Strain along [100] under uniaxial stress required for a target mean nearest-neighbour distance in NaTi2AsC (P4mm)

The question addressed is at which strain along [100] under uniaxial stress the mean nearest-neighbour distance of NaTi2AsC (P4mm) comes to 2.249 Å, within 0.001 Å. It is answered with PBEsol calculations in VASP. No settings other than -3.6, -2.4, -1.2 and 0 % can be used for runs.

At 0 %, a value of 2.254 Å is obtained in the first run.

The value obtained so far is too high. Since stretching a crystal usually moves its atoms apart, -1.2 % was run next, and 2.249 Å was obtained.

This lies within the tolerance of the target, and the search is stopped here.